Using PBE+D3(BJ) in VASP 6.6.1, runs on Mo4Se7S (Cm) are made at several values of pressure until the change in volume per atom comes to −6.1 %, within 0.2 %. No settings other than 1, 2, 3 and 4 GPa could be computed in this series.

A first calculation was made at 2 GPa. It gave −3.4 %. As the value is too high and the direction is not yet known, a second point was calculated at 4 GPa. The result was −6.0 %. This result falls within the accepted tolerance around the target of −6.1 %. No further setting was tested.